The biaxial strain in the (110) plane that gives HfO2 (P4_2/nmc) a chosen density

The aim is to find the biaxial strain in the (110) plane at which the density of HfO2 (P4_2/nmc) reaches 10.67 g/cm³, within 0.03 g/cm³. Calculations with WC in SIESTA 5.4.2 answer this. The set of possible settings was limited to -2, -1, 0, +1 and +2 %.

The first run, at +1 %, gives 10.50 g/cm³. The result so far is too low. It is known that stretching a crystal usually lowers its density. The next run therefore uses -1 %. It gives 10.84 g/cm³. The last two runs suggest, on a straight line, a setting of about 0.0 %. The closest available choice is 0 %, which gives 10.67 g/cm³. The result falls within the tolerance. In total, the search took three runs.